Gap between filled and empty levels of phosphorus-doped crystals that contain arsenic and selection of a candidate

The aim is to identify which of 12 phosphorus-doped crystals that contain arsenic has a gap between filled and empty levels of 0.22 eV, within 0.05 eV. The gap between filled and empty levels is calculated for one candidate at a time with PBE in VASP. The following values of distance to the site's neighbours were taken from earlier calculations on the candidates.

```
candidate    crystal structure                                                            defect  mean distance to neighbours (Å)
Al3Ga3SbAs5               P3m1                                         P-doped, cell of 36 atoms                           2.4271
Sb2As2Te5Se                 Cm                                         P-doped, cell of 30 atoms                           2.9008
Ga3AlAs4                  Amm2                                         P-doped, cell of 32 atoms                           2.4144
RuSbAs                  Pmn2_1  P-doped, −1% biaxial strain in the (010) plane, cell of 24 atoms                           2.4563
Al2SbAs                   P3m1                                         P-doped, cell of 36 atoms                           2.4590
GaAs               zinc blende                                         P-doped, cell of 32 atoms                           2.4116
SbAs2Te3                  P3m1                                         P-doped, cell of 36 atoms                           2.9220
Al4AsN3                  P-43m                                         P-doped, cell of 32 atoms                           2.3878
CaMgAsBr                  Pmm2                                         P-doped, cell of 32 atoms                           2.5999
InAs               zinc blende                                         P-doped, cell of 32 atoms                           2.6052
BAs                   wurtzite                                         P-doped, cell of 36 atoms                           1.9965
Al5GaAs6                  Pmm2                                         P-doped, cell of 24 atoms                           2.4102
```

In earlier results for phosphorus-doped crystals that contain arsenic, the distance to the site's neighbours and the gap between filled and empty levels mostly move in opposite directions: a larger distance to the site's neighbours goes with a smaller gap between filled and empty levels. This trend is used in selecting the next candidate.

1. P-doped Al5GaAs6 was calculated first and yielded 1.46 eV.
2. As the last result is too high, P-doped SbAs2Te3, with a larger distance to the site's neighbours (2.9220 Å), was calculated next and gave 0.00 eV.
3. A straight line through the last two results put the target at a distance to the site's neighbours of about 2.8449 Å. Of the remaining candidates, P-doped Sb2As2Te5Se came nearest (2.9008 Å) and gave 0.00 eV.
4. Being below the target, the result points to a smaller distance to the site's neighbours. For P-doped InAs (distance to the site's neighbours 2.6052 Å), the calculation gave 0.00 eV.
5. As the last result is too low, P-doped Al2SbAs, with a smaller distance to the site's neighbours (2.4590 Å), was calculated next and gave 0.23 eV.

This is within the tolerance of the target, so this crystal is the one sought, and the search was ended after five runs.